**Search over share of S replaced by Se for a chosen longitudinal speed of sound of Sc4S3O3 (R32)**

SevenNet-l3i5 calculations in SevenNet are used to find the share of S replaced by Se at which Sc4S3O3 (R32) has a longitudinal speed of sound of 6.738 km/s, to within 0.060 km/s. Only the settings 0, 33.3, 66.7 and 100 % are open for runs.

At 66.7 % the calculation gives 5.730 km/s.

Too low. One run does not show which way to go, so a second run is made at 0 %: 6.705 km/s. This is within the tolerance, so the search ends.